This brief seeks the strain along [11-20] under uniaxial stress that brings the transverse strain of WO3 (P6/mmm) to −0.33 % within 0.03 %, using r2SCAN in the unnamed plane-wave code. Only the following settings can be calculated: -2.4, -1.2, +1.2 and +2.4 %.

The search starts at −2.4 %, which gives 0.34 %.

Current value: too high. As a crystal that is stretched in one direction usually shrinks across it, the search turns to +1.2 %, which returns −0.17 %.

By a linear estimate the target lies at about +2.3 %. The nearest setting is +2.4 %, and it returns −0.33 %.

This is within the tolerance, so the search ends.